# Adjusting biaxial strain in the (001) plane to reach a chosen volume per atom in WSi2 (I4/mmm)

This search varies the biaxial strain in the (001) plane for WSi2 (I4/mmm). The target volume per atom is 12.942 Å³, within 0.020 Å³. Each run is a calculation with PBEsol in GPAW. Only the settings -2.25, -1.5, -0.75 and 0 % can be computed.

Run 1 is at 0 %. It gives 13.412 Å³. The value is too high. We know that stretching a crystal usually gives it more volume. So we move to −1.5 %. The result is 13.091 Å³. From the last two runs, a straight line puts the target at about −2.20 %. At −2.25 %, the closest setting, the run gives 12.935 Å³. The target 12.942 Å³ is met within the tolerance. The search ends here.